# Thickness of a film with (11-20) faces as a means to set the work function of ZrMoN2 (P-6m2)

The aim here is to find the thickness of a film with (11-20) faces that gives ZrMoN2 (P-6m2) a work function of 3.645 eV, within 0.005 eV. All runs use LDA, in SIESTA. The geometry of each crystal was relaxed beforehand, using PBE. Values can be obtained at 4.5, 6, 7.5 and 9 Å, but not in between.

At 4.5 Å, the first run gives 3.410 eV. Too low a result at the end of the range leaves only one direction open. The first run gave such a result. The next run therefore uses 6 Å. It yields 3.490 eV. The last step went the right way, but not far enough. The next run is at 9 Å, further on. It gives 3.647 eV. With this, the target is reached. Three runs were needed in total.